The question is which of 12 crystals that contain phosphorus has a band gap of 0.70 eV, within 0.06 eV. The band gap is calculated with PBE+D3(BJ) in CP2K, one candidate at a time.

Values of the formation energy from earlier calculations are available for all candidates and are given in the table.

| candidate | formation energy (eV/atom) |
|---|---|
| In5SbAs2P2 (Imm2) | -0.15 |
| Al2AsP (Pmn2_1) | -0.53 |
| In2AsP (R3m) | -0.20 |
| As4P3I3 (Cm) | 0.14 |
| Al4AsP3 (R3m) | -0.56 |
| Ga5As3P2 (Imm2) | -0.36 |
| Bi4PBrO4 (C2/m) | -0.81 |
| Al3As2P (I-4m2) | -0.49 |
| In5AsP3N (Cc) | -0.09 |
| Al2In4SbP5 (Pm) | -0.26 |
| Al4Sb3P (Pmm2) | -0.20 |
| Al2PN (Pmn2_1) | -0.81 |

Earlier results for crystals that contain phosphorus show that those with a higher formation energy mostly have a smaller band gap, and this trend guided the choice.

Starting with In2AsP, the calculation gives a band gap of 0.00 eV. This is too low, so a crystal with a lower formation energy is taken next: Al2AsP, with a formation energy of -0.53 eV/atom. It gives 1.43 eV. The straight line connecting the two most recent results reaches the target at a formation energy of about -0.36 eV/atom, so Ga5As3P2, with -0.36 eV/atom, is calculated next. It gives 0.82 eV. A linear estimate from the two latest results places the target near a formation energy of -0.33 eV/atom. The nearest remaining crystal is Al2In4SbP5 (-0.26 eV/atom), which yields 0.22 eV. The search ended without a match. Taken together, the results and the rule that guided the search place the sought crystal at a formation energy between -0.36 eV/atom and -0.26 eV/atom, yet none of the remaining candidates falls within that interval. The closest value obtained was that of Ga5As3P2, at 0.82 eV.